Search among crystals of space group P6_3/mmc that contain molybdenum for a specified density

We sought, among 9 crystals of space group P6_3/mmc that contain molybdenum, a crystal with a density of 10.191 g/cm³, within 0.300 g/cm³. The density was calculated for one candidate at a time with PBEsol in VASP.

The table below lists the candidates together with their mean atomic mass, which is known in advance.

| candidate | mean atomic mass (u) |
|---|---|
| Ni2Mo | 71.11 |
| Ru3Mo | 99.79 |
| RuMoN2 | 56.26 |
| K3Mo2BrO7 | 38.55 |
| K3Mo2IO7 | 42.16 |
| MoAs | 85.44 |
| K3Mo2ClO7 | 35.13 |
| Mo2AlC | 57.72 |
| MgMoN2 | 37.07 |

Earlier results for crystals of space group P6_3/mmc that contain molybdenum show that those with a higher mean atomic mass mostly have a higher density, and this trend was used to guide the choice of candidates. For RuMoN2, taken first, the result is 9.607 g/cm³. The result is under the target, so we moved to Mo2AlC, a crystal with a higher mean atomic mass (57.72 u). Its value is 7.351 g/cm³. That Mo2AlC lies further from the target than expected shows that the mean atomic mass is not all that matters. Being below the target, this result points to a higher mean atomic mass. Ni2Mo, with 71.11 u, was therefore calculated next and gives 9.997 g/cm³. Its value matches the target of 10.191 g/cm³ within the tolerance, so this is the crystal being looked for.